At which biaxial strain in the (11-20) plane does CdHgTeS (P3m1) attain a density of 6.67 g/cm³, within 0.01 g/cm³? The question was addressed by a series of LDA calculations in CP2K 2026.2. Only the settings 0, +0.5, +1 and +1.5 % can be used for the runs.

Starting at 0 % gave 6.77 g/cm³. It is known that stretching a crystal usually lowers its density. Because the current value is too high, +0.5 % was chosen next, and it yielded 6.74 g/cm³.

Joining the last two results by a straight line puts the target at roughly +1.67 %. At +1.5 %, the nearest available setting, the result was 6.67 g/cm³. With this result inside the tolerance, the search was concluded after three runs.